Which pressure gives the wanted mean nearest-neighbour distance for In2CuSnO6 (P-6m2)

The mean nearest-neighbour distance of In2CuSnO6 (P-6m2) should come to 2.010 Å, within 0.003 Å. I searched for the pressure that does this, using PET-OMat-S in UPET 0.3.1. The calculations can only be done at 0, 5, 10 and 20 GPa, so those are the values to pick from.

I began with a run at 0 GPa. It came out at 2.031 Å.

So far the value is too high. Since pressure usually brings the atoms closer together, the next setting should be 5 GPa. It gives 2.012 Å.

So 5 GPa does it, with 2.012 Å. In total I needed two runs.